The pressure at which Ga4Sb3As (Cm) reaches the target lattice parameter c

For Ga4Sb3As (Cm), the lattice parameter c is to be brought to 7.293 Å, within 0.004 Å, by varying the pressure. Calculations with PBEsol in GPAW 26.7.0 supply the values. The accessible settings are limited to 0, 0.5, 1, 1.5 and 2 GPa.

A first calculation at 0 GPa yields 7.357 Å. The current result is too high, and pressure usually shortens the lattice parameters. This points to 0.5 GPa as the next setting. The run there gives 7.336 Å. The last two runs, joined by a straight line, meet the target near 1.52 GPa. Of the available settings, 1.5 GPa is closest. It gives 7.296 Å. The search ends here, after three runs. The result is within the tolerance.